A minimum direct gap of 1.68 eV is wanted, within 0.10 eV. The candidates are 11 crystals of space group Pmn2_1. Each is calculated in turn, with PBEsol in GPAW 26.7.0. A separate method, PBE, was used earlier to relax the structures. For each candidate, the mean atomic mass is known in advance. The values are as follows.

```
candidate  mean atomic mass (u)
MgZnO2                    30.42
Li3PO4                    14.47
Cd2SeS                    83.96
HgSO4                     49.44
Si3Ge                     39.22
GaInN2                    53.14
FeTeS                     71.83
GaAlN2                    31.18
CdPbS2                    95.93
In2SeS                    85.17
InHO2                     36.96
```

Among crystals of space group Pmn2_1, a higher mean atomic mass has mostly been found together with a smaller minimum direct gap. The choice of candidates is guided by this.

For GaAlN2, taken first, a minimum direct gap of 2.78 eV is found.

The result is too high. A higher mean atomic mass is therefore sought. HgSO4 is chosen (49.44 u), and it gives 1.44 eV.

By a linear estimate, a mean atomic mass of about 46.17 u is needed. The closest remaining candidate is Si3Ge (39.22 u). The result is 0.34 eV.

The result for Si3Ge moved away from the target. This goes against the rule of thumb. So the mean atomic mass is not all that counts. The search is continued. Because the last result was too low, InHO2, with a lower mean atomic mass of 36.96 u, was calculated next and gave 1.68 eV.

The crystal sought has therefore been found.